At which strain along [0001] under uniaxial stress does the mean nearest-neighbour distance of Hf2Ti3N5 (R-3m) come to 2.178 Å? We accept results within 0.001 Å. The calculations use PET-OMat-S in UPET 0.3.1. Only the following settings are possible for the runs: 0, +0.8, +1.6 and +2.4 %.

The first run is at +0.8 %. It gives 2.180 Å.

The result was too high, so the setting had to change. From physics, stretching a crystal usually moves its atoms apart. This points to 0 %, which gave 2.178 Å.

That is close enough to the target of 2.178 Å. The search stops here.